We look among 13 crystals that contain lithium for a band gap of 3.575 eV within 0.200 eV, calculating one candidate after another with LDA in GPAW 26.7.0. The crystal structures were relaxed beforehand with PBEsol.

The mean atomic mass, already known, is listed for each candidate:

| candidate | structure | mean atomic mass (u) |
|---|---|---|
| Li2Ta2SiGeO10 | C2 | 40 |
| LiGaO2 | P4_12_12 | 27 |
| LiInO2 | I4_1/amd | 38 |
| Li2PbO3 | Cmc2_1 | 45 |
| KLiTa2O6 | R3 | 50 |
| LiBO2 | P2_1/c | 12 |
| LiNbO3 | R-3c | 30 |
| LiFeAgTe2 | C2/m | 85 |
| Li2TiO3 | C2/c | 18 |
| CaLiAlF6 | P312 | 21 |
| Na3LiS4 | P-3m1 | 26 |
| Li2TiGeO5 | P4/nmm | 24 |
| LiGa2Sn | Heusler | 66 |

Earlier results for crystals that contain lithium show that those with a higher mean atomic mass mostly have a smaller band gap. This guides the choice.

For LiGaO2, tried first, the band gap comes out at 3.259 eV. The result is too low. Li2TiGeO5, with the lower mean atomic mass of 24 u, follows and gives 3.522 eV. This crystal is therefore the answer, found after two runs.